We looked for a volume per atom of 30.1 Å³, within 0.3 Å³, among 10 crystals that contain selenium. One candidate at a time was calculated with SevenNet-0 in SevenNet 0.13.0. The candidates and their known mean atomic mass are listed below.

| candidate | structure | mean atomic mass (u) |
|---|---|---|
| ScCuSe2 | R-3m | 66.6 |
| HgSbSe2 | R-3m | 120.1 |
| BaNa3LuSe4 | P-43m | 77.5 |
| MgSnPbSe3 | P3m1 | 97.9 |
| Al3CuAs2Se2 | P-4m2 | 56.5 |
| Zn2SeS | Cm | 60.4 |
| Hg3TeSeS | P3m1 | 140.1 |
| ZnHgTeSe | Pmm2 | 118.1 |
| Na3SbSe4 | I-43m | 63.3 |
| Ba3SeO2 | P-3m1 | 87.2 |

For crystals that contain selenium, earlier results indicate that the volume per atom is mostly larger where the mean atomic mass is higher. The choice of candidates follows this trend.

Al3CuAs2Se2 was calculated first and gave a volume per atom of 22.8 Å³. Since the value was below the target, we chose a crystal with a higher mean atomic mass. The choice was ZnHgTeSe, at 118.1 u, which gave 30.1 Å³. It is therefore the crystal that was looked for. The search required two runs.